The target is a mean nearest-neighbour distance of 2.58 Å, with a tolerance of 0.03 Å. There are 10 crystals that contain titanium to choose from. We calculate them one at a time, with PBEsol in GPAW 26.7.0. Each candidate has a known mean atomic mass. The following table lists them.

\begin{tabular}{lr}
\hline
candidate & mean atomic mass (u) \\
\hline
Ti2C (R-3m) & 35.91 \\
TiTaW2 (Pmmm) & 149.12 \\
TiAlMo2 (Heusler) & 66.69 \\
Ti3GaC2 (P6\_3/mmc) & 39.56 \\
Ti2AlAs3 (P-6m2) & 57.91 \\
TiC (P3m1) & 29.94 \\
HfTi2 (P-6m2) & 91.41 \\
Ti2Ag (I4/mmm) & 67.87 \\
TiTaNbC3 (Imm2) & 59.63 \\
TiSiP2O (Cc) & 30.78 \\
\hline
\end{tabular}

Earlier results for crystals that contain titanium show a trend. Those with a higher mean atomic mass mostly have a larger mean nearest-neighbour distance. We use this to guide our choice.

Let us begin with TiAlMo2. Its mean nearest-neighbour distance is 2.70 Å.

The value lies above the target. The next candidate should have a lower mean atomic mass. Ti2AlAs3 has 57.91 u, and it gives 2.58 Å.

This crystal is the one we wanted. The search ends after two runs.